### Pressure as a handle on the density of K3NaCu4Mo4N8 (I-4m2)

At which pressure does the density of K3NaCu4Mo4N8 (I-4m2) come to 4.76 g/cm³, within 0.02 g/cm³? Calculations with PBE in VASP 6.6.1 answer this. Runs can only be set up at the following settings: 0, 1.5, 3, 4.5 and 6 GPa.

We start at 0 GPa and obtain 4.48 g/cm³. So far the result is too low, and it is known that pressure raises the density. The search therefore continues with 1.5 GPa and obtains 4.58 g/cm³. From a linear estimate based on the last two runs, the target lies near 4.2 GPa. The closest setting we can use is 4.5 GPa, giving 4.77 g/cm³. Since this is within the tolerance, no further runs are needed. In total the search took three runs.